Of 11 crystals that contain zinc, one with a band gap of 4.052 eV, within 0.200 eV, is sought. Each candidate is calculated in turn with r2SCAN in VASP. Structures: relaxed with PBE before these calculations.

Candidates and their known mean atomic mass:

| candidate | mean atomic mass (u) |
|---|---|
| Mg4ZnO5 (C2/m) | 24.26 |
| HfZn2SnO6 (R3) | 52.40 |
| Zn2Ni3Pd3N2 (P4mm) | 65.41 |
| Ca2Zn2SeS3 (P3m1) | 48.26 |
| Zn2SnO4 (Pbam) | 44.78 |
| MgZnF4 (P-42_1m) | 27.61 |
| ZnCdPBr (Cm) | 72.17 |
| Mg2ZnO3 (Immm) | 27.00 |
| ZnMo3N (Pm-3m) | 73.45 |
| ZnAg2PbS4 (I-42m) | 77.07 |
| ZnTe (rock salt) | 96.49 |

Earlier results for crystals that contain zinc show that those with a higher mean atomic mass mostly have a smaller band gap. This guides the choice among the candidates.

The first candidate is HfZn2SnO6. Its band gap: 3.096 eV.

Since the last result is too low, the next candidate has a lower mean atomic mass: Zn2SnO4, at 44.78 u, giving 1.646 eV.

With Zn2SnO4, the result moved away from the target. The rule of thumb fails here, so mean atomic mass is not the only factor. The search continues. Since the last result is too low, the next candidate has a lower mean atomic mass: Mg4ZnO5, at 24.26 u, giving 4.062 eV.

This crystal is the one sought, and the search ends.